**A search of crystals that contain platinum by mean nearest-neighbour distance**

There are 9 crystals that contain platinum to choose from. The target is a mean nearest-neighbour distance of 2.45 Å, with a tolerance of 0.02 Å. The candidates are calculated one after another with SCAN in VASP. The following table gives the mean atomic mass of each candidate, which is already known.

```
candidate	structure	mean atomic mass (u)
FePt3	Cu3Au type	160.27
LiGa2Pt	Heusler	85.37
YPt3	Cu3Au type	168.54
PtSn2	fluorite	144.17
Al2NiPt	P2_1	76.93
Cu2Pt	antifluorite	107.39
NiPtSiGe	Pm	88.62
PtO	P4_2/mmc	105.54
Ag2PtI3Br	Amm2	124.49
```

Earlier results for crystals that contain platinum show a trend. Those with a higher mean atomic mass mostly have a larger mean nearest-neighbour distance. We use this to guide the choice. The search begins with Ag2PtI3Br. Its mean nearest-neighbour distance is 2.68 Å. The value lies above the target. A crystal with a lower mean atomic mass is therefore next. This is NiPtSiGe, at 88.62 u. The result is 2.35 Å. Following a linear estimate, the target should lie at a mean atomic mass of about 99.49 u. No remaining crystal is closer to this than PtO, at 105.54 u. Its result is 2.04 Å. Against the rule of thumb, PtO moved the result away from the target. This shows that the mean atomic mass is not all that counts. The search is not finished yet. Since the value is too low, the search moves to a higher mean atomic mass. The next candidate is Cu2Pt, with 107.39 u. It gives 2.46 Å. This crystal meets the target. No further candidates need to be checked.